# Screening crystals that contain arsenic for a chosen value of maximum zone-centre phonon frequency without LO shift

Among 9 crystals that contain arsenic, I searched for one with a maximum zone-centre phonon frequency without LO shift of 441.06 cm⁻¹, to within 10.00 cm⁻¹, calculating candidates one by one with PBE in the unnamed plane-wave code.

Below is the volume per atom of each candidate, taken from earlier calculations.

| candidate | structure | volume per atom (Å³) |
|---|---|---|
| In4SbAs2P | Amm2 | 30.449 |
| Al4SbAsP2 | R3m | 23.641 |
| Al2In2Sb3As | R3m | 31.498 |
| Al5As3P2 | R3m | 22.413 |
| AlGa2As2N | P3m1 | 19.002 |
| GaAlAs2 | Pmn2_1 | 23.602 |
| Al2GaAs2P | Imm2 | 22.624 |
| Ge3Sn3As8 | R3 | 26.103 |
| AgAsO3 | C2/c | 15.857 |

The choice is guided by earlier results for crystals that contain arsenic, where a larger volume per atom has mostly come with a lower maximum zone-centre phonon frequency without LO shift.

My first calculation is for Ge3Sn3As8. The result is 243.32 cm⁻¹.

That is too low, so I take a crystal with a smaller volume per atom: AlGa2As2N, with 19.002 Å³. It gives 534.51 cm⁻¹.

Drawing a straight line through the two most recent results, the target corresponds to a volume per atom of roughly 21.281 Å³. Of the candidates left, Al5As3P2 (22.413 Å³) is nearest, and its result is 436.72 cm⁻¹.

This is the crystal I was looking for.